# On the biaxial strain in the (001) plane required for a given density of GaInP2 (Cm)

The question considered here is which biaxial strain in the (001) plane gives GaInP2 (Cm) a density of 4.58 g/cm³, to within 0.01 g/cm³. It is answered with PBEsol calculations carried out in VASP 6.6.1. The set of settings at which calculations were possible is limited to -1, -0.5, 0, +0.5 and +1 %.

The search begins at +1 %, where the value obtained is 4.47 g/cm³.

At this stage the result is too low. It is known that stretching a crystal usually lowers its density, and the search therefore moves to 0 %. This setting gives 4.53 g/cm³.

A straight line through the preceding two runs meets the target at approximately −0.83 %. Since −1 % is the nearest setting available, the calculation is made there, giving 4.58 g/cm³.

The target is thus reached within the tolerance, and the search ends here.

The runs described above are collected in the following table, in the order in which they were carried out.

| strain (%) | density (g/cm³) |
|---|---|
| 1 | 4.47 |
| 0 | 4.53 |
| −1 | 4.58 |